## Biaxial strain in the (0001) plane and the minimum direct gap of GaS (P-6m2)

Calculations with revPBE+D3(BJ) in PySCF were used to find at which biaxial strain in the (0001) plane the minimum direct gap of GaS (P-6m2) came to 0.9 eV, within 0.1 eV. The structures used here had first been relaxed with PBE+D3(BJ). The settings open to the runs were limited to -1.5, 0, +1.5 and +3 %.

The search began at 0 %, which gave 1.6 eV. The result lay above the target, and a second point was needed to find the direction. At -1.5 % the value was 2.0 eV.

From the last two runs, a linear estimate placed the target near +2.6 %. The closest setting that could be used was +3 %, where the value was 0.9 eV. The result matched the target of 0.9 eV within the tolerance, and no further runs were made.